Sequential SevenNet-l3i5+D3(BJ) calculations in SevenNet are used to identify, among 11 crystals that contain silver, a crystal with a minimum optical phonon frequency of 35 cm⁻¹ within 2 cm⁻¹.

From earlier calculations, the candidates have the following bulk moduli:

\begin{tabular}{lrr}
\hline
candidate & structure & bulk modulus (GPa) \\
\hline
LiNbAgSbO6 & R3 & 151.7 \\
Li3AgF4 & R-3m & 74.7 \\
Cr2CuAgO4 & C2/m & 138.8 \\
LaAgSeO & P3m1 & 65.4 \\
Li3AgCl4 & R-3m & 35.8 \\
Li3AgBr4 & R-3m & 33.9 \\
CdAg2GeSe4 & I-42m & 52.2 \\
LaAgTeO & P3m1 & 59.7 \\
Na3Ag2Cl5 & C2/m & 35.3 \\
LiTaNbAgO6 & R3 & 85.1 \\
CuAgI2 & P3m1 & 35.7 \\
\hline
\end{tabular}

Candidates are ordered using a trend found earlier for crystals that contain silver, in which a higher bulk modulus mostly goes with a higher minimum optical phonon frequency. For Li3AgCl4, the first candidate, the calculated minimum optical phonon frequency is 51 cm⁻¹. Since the result is too high, the next candidate has a lower bulk modulus. Li3AgBr4, with 33.9 GPa, gives 36 cm⁻¹. As this result lies within tolerance of the target value, this crystal is the one sought.